Suppose we want the volume per atom of Ga2CuAgSe4 (I-4) to be 21.1 Å³, within 0.1 Å³. At which pressure does this happen? We find out through calculations with PET-OMAD-S, run in UPET 0.3.1. Only 0, 1.5, 3 and 6 GPa are available as settings for the runs, and any answer must be chosen from among them.

A first run at 0 GPa gives us 22.9 Å³. Because the current value is too high, we need to push it the other way. Here a basic physical fact helps: pressure lowers the volume per atom. Following it, we choose 1.5 GPa and obtain 22.3 Å³.

The value moved toward the target without reaching it, so we take a further step to 3 GPa. The result is 21.9 Å³. A linear estimate from the last two runs points to roughly 6.0 GPa. The nearest setting we can use is 6 GPa, which gives 21.1 Å³. This is close enough to 21.1 Å³ to count as a match, so no further runs are needed. In total we made four runs.